Which of the tin-doped crystals has the wanted substitution energy

Calculations with PET-OMat-S in UPET 0.3.1, one candidate at a time, should find which of 10 tin-doped crystals has a substitution energy of 0.9 eV within 0.1 eV.

Earlier calculations give the change in volume per atom of each candidate, as the following table lists.

<table>
<tr><th>candidate</th><th>crystal structure</th><th>defect</th><th>change in volume (%)</th></tr>
<tr><td>Sc3In2N5</td><td>R-3m</td><td>Sn-doped, cell of 30 atoms</td><td>0.06</td></tr>
<tr><td>MgCuBi</td><td>half-Heusler</td><td>Sn-doped, cell of 24 atoms</td><td>-1.29</td></tr>
<tr><td>Al5Ga2Sb2As5</td><td>R3m</td><td>Sn-doped, cell of 42 atoms</td><td>1.33</td></tr>
<tr><td>GaInBAs3</td><td>P3m1</td><td>Sn-doped, cell of 24 atoms</td><td>1.10</td></tr>
<tr><td>SiS2</td><td>I-42d</td><td>Sn-doped, cell of 48 atoms</td><td>1.90</td></tr>
<tr><td>Hf3Ge2</td><td>P4/mbm</td><td>Sn-doped, cell of 30 atoms</td><td>1.56</td></tr>
<tr><td>Sc2BiP</td><td>P6_3/mmc</td><td>Sn-doped, cell of 32 atoms</td><td>-0.45</td></tr>
<tr><td>Si3GeO8</td><td>C2</td><td>Sn-doped, cell of 24 atoms</td><td>3.88</td></tr>
<tr><td>NbAl3</td><td>I4/mmm</td><td>Sn-doped, cell of 36 atoms</td><td>1.42</td></tr>
<tr><td>B2TeS2</td><td>I4_1md</td><td>Sn-doped, cell of 30 atoms</td><td>6.72</td></tr>
</table>

Earlier results for tin-doped crystals guide the search. In these crystals, the substitution energy is mostly higher when the change in volume per atom is larger.

1. A first calculation for Sn-doped Sc3In2N5 yields 0.6 eV.
2. Since the value is too low, we choose Sn-doped GaInBAs3, with a larger change in volume per atom of 1.10 %. The calculation gives 0.0 eV.
3. Against the rule of thumb, Sn-doped GaInBAs3 takes us further from the target. The change in volume per atom does not decide the outcome alone. A larger change in volume per atom should raise the value, so we try Sn-doped SiS2 (1.90 %) and find 1.0 eV.

That matches the target of 0.9 eV, and the search stops after three runs.